The question addressed is at which pressure the maximum zone-centre phonon frequency without LO shift of Mg2AsBr (R3m) comes to 373.3 cm⁻¹, within 2.0 cm⁻¹. It is answered with PBE calculations in VASP. No settings other than 0, 2, 4, 6 and 8 GPa can be used for runs.

At 0 GPa, a value of 332.2 cm⁻¹ is obtained in the first run. The first run was made at one end of the available settings, and its value was too low. Only settings on one side remain, so 2 GPa was run next. It gave 341.8 cm⁻¹. By linear estimate, the target should be reached at about 8.6 GPa. The next run is therefore made at 8 GPa, which gives 373.7 cm⁻¹. The result is close enough to 373.3 cm⁻¹, so the search is ended. In total, three runs were made.